The question here is at which biaxial strain in the (001) plane the strain normal to the plane of Ti4H5 (P-42m) reaches 2.407 %, within 0.300 %, and calculations with PBE in Quantum ESPRESSO are used to answer it. At our disposal are runs at the settings -3, -1.5, +1.5 and +3 % and at no others, and it is within this set that the answer has to be found.

We begin at -1.5 %, where the calculation gives 1.798 %.
It is known that a crystal that is stretched in a plane usually gets thinner across it. With the current value too low, this fixes the side on which the search must continue, and the run with -3 % returned 3.449 %.
With -3 % and -1.5 % adjacent among the available settings and their results lying on opposite sides of 2.407 %, no setting remains that could satisfy the tolerance. The nearest result, 1.798 %, comes from -1.5 %. A linear estimate between the two suggests that the target would be met at about -2.1 %.